Which of 10 point defects in crystals that contain niobium has a change in volume per atom of 1.467 %, within 0.100 %? To answer this, MACE-MPA-0+D3(BJ) calculations in MACE were run for one candidate at a time.

Each candidate's distance to the site's neighbours, as obtained in earlier calculations, is given in the following table.

| candidate | crystal structure | defect | mean distance to neighbours (Å) |
|---|---|---|---|
| Li2NbCo3O8 | P6_3mc | Ni-doped, cell of 28 atoms | 2.0712 |
| Ba3SrNb2O9 | P-3m1 | Ta-doped, cell of 30 atoms | 1.9168 |
| Nb2O5 | C2/c | 8.33% V | 1.9441 |
| NbCuO3 | R-3c | Zr-doped, cell of 40 atoms | 2.1214 |
| Ta3NbO10 | Cm | 5% N | 2.0014 |
| Li5NbO5 | C2/m | Zn-doped, cell of 33 atoms | 2.1055 |
| Ba2LaNbO6 | C2/m | P-doped, cell of 40 atoms | 2.3906 |
| NbAlO4 | Pnc2 | Si-doped, cell of 24 atoms | 1.8248 |
| Nb2AsP | Pc | Hf-doped, cell of 32 atoms | 2.5838 |
| KNbCl6 | P2_1 | Hf-doped, cell of 32 atoms | 2.4483 |

Among point defects in crystals that contain niobium, a larger distance to the site's neighbours had mostly gone with a larger change in volume per atom in earlier results. The search used this as a guide, within point defects in crystals that contain niobium only.

Candidate 1, Nb2O5 with 8.33% V, gave a change in volume per atom of -1.074 %.

Since the value fell short of the target, Hf-doped KNbCl6 was chosen for its larger distance to the site's neighbours of 2.4483 Å. Its result was 1.442 %.

The match was found here, after two runs.